Screening crystals of space group R3m by mean nearest-neighbour distance

Among 8 crystals of space group R3m, I look for one with a mean nearest-neighbour distance of 2.67 Å, allowing 0.01 Å either way. Each candidate is calculated separately with PBE+D3 in CP2K 2026.2. As a guide, here is the known mean atomic mass of each candidate.

```
candidate	mean atomic mass (u)
KBrO3	33
HgPbSe2	141
In5Sb4P	109
Ga5Sb4P	87
BiSb3Te6	134
Al4As3P	45
Al5Sb4P	65
Al2Ga3Sb3P2	69
```

For crystals of space group R3m, earlier results suggest that the mean nearest-neighbour distance is mostly larger where the mean atomic mass is higher. I let this guide the search. For KBrO3, the first crystal I calculate, the result is 1.96 Å. The value falls short of the target, so I move to In5Sb4P, whose mean atomic mass of 109 u is higher. The calculation gives 2.77 Å. That is too high, so I turn to a crystal with a lower mean atomic mass: Ga5Sb4P, whose mean atomic mass is 87 u. It gives 2.58 Å. The search ends without a match. The rule that guided it, together with the results so far, places the wanted mean atomic mass between 87 u and 109 u, and I have no untried candidate in that interval. Of the crystals I computed, Ga5Sb4P came closest at 2.58 Å.